Finding the pressure that gives Pb6SeS5 (C2/m) a chosen mean nearest-neighbour distance

At which pressure does Pb6SeS5 (C2/m) have a mean nearest-neighbour distance of 2.9220 Å, within 0.0030 Å? Calculations with r2SCAN in VASP 6.6.1 provide the answer. The calculations can only be run at the following settings: 0, 1, 2 and 4 GPa.

The first run, at 0 GPa, gives 2.9761 Å. Our current result is too high. We know from physics that pressure usually brings the atoms closer together. This points to 2 GPa as the next setting, and the calculation gives 2.9464 Å.

The linear estimate from the last two runs is about 3.6 GPa. The nearest available setting is 4 GPa, and there the value is 2.9199 Å. This result is close enough to the target of 2.9220 Å, and the search stops after three runs.